### Searching crystals that contain phosphorus for a target minimum direct gap

The task: find one of 10 crystals that contain phosphorus whose minimum direct gap is 5.84 eV, within 0.10 eV. We calculate candidates one by one with PBE+D3(BJ) in GPAW 26.7.0. The geometries are those relaxed with PBEsol, not with the method used for the values.

The mean atomic mass of every candidate is already known. The table lists it.

```
candidate	structure	mean atomic mass (u)
Ga8AsP7	R3	53.1
Al5AsP4	I-4	33.4
Al5GaP6	Pm	32.5
Al3In3As2P4	Cm	58.3
Ga5As2P3	Cm	59.1
AlPO4	P3_221	20.3
Zn3P2O8	P2_1/c	29.7
Al4AsP3	Cm	34.5
Ga3InAs2P2	Pmm2	67.0
AlGa2As2P	P3m1	57.9
```

Earlier results for crystals that contain phosphorus show that those with a higher mean atomic mass mostly have a smaller minimum direct gap. We use this to guide the choice.

The search begins with Al5AsP4, at a minimum direct gap of 1.94 eV. Too low. AlPO4 has a lower mean atomic mass, 20.3 u. Its result is 5.88 eV. This is within the tolerance of the target, and the search stops after two runs.